Among 9 crystals that contain manganese, a crystal with a net spin moment per atom of 1.32 μB within 0.05 μB is sought. The candidates are calculated one after another with LDA in GPAW. The geometries used here had been obtained beforehand by relaxation with PBEsol.

The following table lists the candidates together with their density of states near the Fermi level, taken from earlier calculations.

| candidate | structure | DOS within 0.2 eV of the Fermi level (states/eV per atom) |
|---|---|---|
| MnBe3 | Cu3Au type | 0.532 |
| KMnSe2 | R3m | 0.667 |
| MnAlCo2 | Heusler | 0.531 |
| BaMn2Sb2 | I4/mmm | 1.005 |
| MnZnGe | P4/nmm | 0.573 |
| BaMn2As2 | I4/mmm | 0.442 |
| MnCuF4 | Cmmm | 0.438 |
| Mn2CuAgP2 | Pmm2 | 0.373 |
| MnFe3NiPt | Pm | 1.392 |

In earlier results for crystals that contain manganese, crystals with a higher density of states near the Fermi level were mostly found to have a larger net spin moment per atom, and this was taken into account in choosing the next candidate. A value of 0.96 μB is found for the first candidate, KMnSe2. This result is too low, so a crystal with a higher density of states near the Fermi level is taken next: BaMn2Sb2, with a density of states near the Fermi level of 1.005 states/eV per atom. It gives 1.35 μB. This crystal is therefore the one that was sought, and the search was concluded after two runs.